# Band gap across crystals that contain calcium: finding a match to the target

The question is which of 10 crystals that contain calcium has a band gap of 4.09 eV, within 0.20 eV. The band gap is calculated for one candidate at a time with mTASK in VASP 6.6.1. Before these calculations, all structures had been relaxed with r2SCAN. The mean atomic mass is already known for every candidate and is listed below.

| candidate | structure | mean atomic mass (u) |
|---|---|---|
| CaMg2BiN | P4/mmm | 62.3 |
| CaMoN2 | P6_3/mmc | 41.0 |
| CaMg2AsN | P4/mmm | 35.5 |
| Ca2HgC3N6 | C2/m | 33.4 |
| CaMoO4 | I4_1/a | 33.3 |
| CaMgSn2O6 | R3 | 39.8 |
| CaF2 | fluorite | 26.0 |
| Ca2AuAs | Heusler | 88.0 |
| CaTe | NiAs type | 83.8 |
| Ca5SeS4 | C2/m | 40.8 |

Since earlier results for crystals that contain calcium show that a higher mean atomic mass mostly comes with a smaller band gap, that relation is used to decide which candidate to try. First up is CaF2, with a result of 11.32 eV. Being too high, this calls for a candidate with a mean atomic mass that is higher. CaTe, at 83.8 u, gives 3.26 eV. The result is too low, so a crystal whose mean atomic mass is lower comes next. That is CaMg2BiN (62.3 u), which gives 0.87 eV. The result for CaMg2BiN moved away from the target, against the rule of thumb, so the mean atomic mass is evidently not all that matters. The search continues regardless. As the result lies below the target, the search continues with Ca5SeS4, where the mean atomic mass is lower at 40.8 u, and obtains 4.08 eV. That matches the target of 4.09 eV, and the search ends after four runs.